Looking through crystals of space group Imm2 for a set value of net spin moment per atom

This search goes through 14 crystals of space group Imm2 one at a time, calculating the net spin moment per atom with r2SCAN in VASP 6.6.1, until one reaches 0.17 μB within 0.01 μB. For each candidate, the mean nearest-neighbour distance from previous calculations is listed below.

```
candidate     mean nearest-neighbour distance (Å)
Zn3Cu2O5                                    1.952
TiWSi2O8                                    1.792
HfTi2VO8                                    1.940
HfTi2WO8                                    1.980
TiVP2                                       2.422
HfTi2NbO8                                   1.987
Ti2Cr2CuAgS8                                2.358
KRu2BiO6                                    2.072
HfTiCrN3                                    2.120
LaTiAl2O6                                   1.944
HfTi2MoO8                                   1.969
HfTi2TaO8                                   1.982
HfIn2Cu2SnO8                                2.044
LiLaRu2O6                                   2.032
```

For crystals of space group Imm2, earlier data show a larger net spin moment per atom mostly accompanying a larger mean nearest-neighbour distance. That trend informs which candidate comes next. The calculation for LaTiAl2O6, the first candidate, gives 0.10 μB. Too low. Moving to a larger mean nearest-neighbour distance, we try LiLaRu2O6 (2.032 Å), which gives 0.40 μB. By a linear estimate the target sits at a mean nearest-neighbour distance of about 1.965 Å, so the next candidate is HfTi2MoO8, with 1.969 Å, the nearest of those left. Result: 0.17 μB. This is the crystal we were looking for, so the search stops here.